Using CHGNet 0.3.0 in the chgnet package, we calculate the volume per atom of 14 crystals of space group P4/mmm that contain oxygen in sequence until one reaches 16.21 Å³ within 0.20 Å³. Known values of mean atomic mass for the candidates are as follows.

| candidate | mean atomic mass (u) |
|---|---|
| Sr2LaTaO6 | 59 |
| Sr3Zr2HfO9 | 51 |
| LaScAl2O6 | 33 |
| Ba2ZrSnO6 | 58 |
| Ca2TiVO6 | 27 |
| KSn2BiO6 | 58 |
| La2TiNiO6 | 48 |
| SrTi2SnO6 | 40 |
| Mg3ZnO4 | 25 |
| SrCaRu2O6 | 43 |
| Ca2HfGeO6 | 43 |
| CaCoCO2 | 29 |
| Ca2TiNbO6 | 32 |
| Ba2TiSnO6 | 54 |

For crystals of space group P4/mmm that contain oxygen, a larger volume per atom has mostly been found together with a higher mean atomic mass, and the selection relies on this. First, LaScAl2O6 is calculated, yielding 10.35 Å³. The result falls short of the target. We turn to Sr2LaTaO6, whose mean atomic mass is higher at 59 u, and obtain 16.26 Å³. After two runs, this crystal is identified as the one sought.